Which of 10 films that contain sulfur has an ionisation energy of 4.305 eV, within 0.060 eV? To answer this, the ionisation energy is computed for each candidate in turn, with WC in GPAW 26.7.0. The crystal structures were relaxed beforehand with PBE, a different method from the one used for these values.

The table below lists the band gap of each candidate as obtained in earlier calculations.

| candidate | crystal structure | film | band gap (eV) |
|---|---|---|---|
| In2CS(11-20) | R3m | 9.6 Å | 0.22 |
| Cd2SeS(11-20) | R3m | 8.6 Å | 1.42 |
| Zn2SeS(11-20) | R3m | 7.9 Å | 2.08 |
| BiS2(001) | C2/m | 4.4 Å | 1.44 |
| KBiS2(11-20) | R-3m | 8.3 Å | 1.95 |
| SnS2(110) | Fd-3m | 5.3 Å | 1.09 |
| SnPb2SeS2(11-20) | P3m1 | 6.4 Å | 0.58 |
| Cd2HgSeS2(11-20) | P3m1 | 6.4 Å | 1.29 |
| ZnS(10-10) | wurtzite | 13.3 Å | 2.08 |
| Pb2SeS(110) | P4/mmm | 12.2 Å | 1.04 |

The choice was guided by a trend found in earlier results for films that contain sulfur: where the band gap is larger, the ionisation energy is mostly higher as well. Pb2SeS(110) is calculated first and gives 4.551 eV. The result lies above the target, so SnPb2SeS2(11-20), whose band gap is smaller at 0.58 eV, is calculated next. It yields 4.347 eV. This crystal is therefore the one sought.